We seek, among 11 sheets that contain arsenic, a crystal with an ionisation energy of 4.98 eV to within 0.07 eV. Each candidate is calculated in turn with HSE06@PBE, using GPAW 26.7.0. The geometries on which these values rest were obtained earlier by relaxation with PBE+D3(BJ).

Previous calculations have already established the band gap of the candidates, and these values are listed here.

```json
[
  {"candidate": "GeAsSe", "form": "2 layers", "band gap (eV)": 2.4},
  {"candidate": "As2Se3", "form": "3 layers", "band gap (eV)": 1.7},
  {"candidate": "As2Te3", "form": "2 layers", "band gap (eV)": 1.0},
  {"candidate": "AsPS3", "form": "2 layers", "band gap (eV)": 2.7},
  {"candidate": "AsPO4", "form": "2 layers", "band gap (eV)": 5.9},
  {"candidate": "CaAsTe3", "form": "single layer", "band gap (eV)": 1.4},
  {"candidate": "Cd2AsI", "form": "single layer", "band gap (eV)": 1.0},
  {"candidate": "BiAsN2F2", "form": "single layer", "band gap (eV)": 3.3},
  {"candidate": "Bi2SbAsTe5Se", "form": "single layer", "band gap (eV)": 0.9},
  {"candidate": "SbAsTe2Se", "form": "single layer", "band gap (eV)": 1.1},
  {"candidate": "As4Se3S3", "form": "single layer", "band gap (eV)": 1.4}
]
```

For sheets that contain arsenic, earlier results suggest a simple guide: a larger band gap usually comes with a higher ionisation energy. The choice of candidates follows this rule. Taking Cd2AsI as the first candidate, we obtain an ionisation energy of 4.61 eV. As the last result is too low, we move to CaAsTe3, whose band gap is larger at 1.4 eV, and obtain 5.89 eV. Joining the last two results by a straight line suggests a band gap of about 1.1 eV for the target. Among the crystals not yet calculated, SbAsTe2Se, with 1.1 eV, lies nearest, and its result is 4.96 eV. With this value inside the tolerance, the crystal in question has been found.